This entry documents a search for the pressure at which AlIr (CsCl type) attains a lattice parameter a of 2.986 Å (tolerance 0.001 Å), using r2SCAN in VASP. Calculations are available only at the following settings: 0, 2, 4 and 8 GPa.

The first run, at 0 GPa, gives 2.994 Å. As pressure usually shortens the lattice parameters, and the value obtained so far was too high, the search continued with 2 GPa. The result was 2.986 Å. The search therefore ends, having required two runs in total.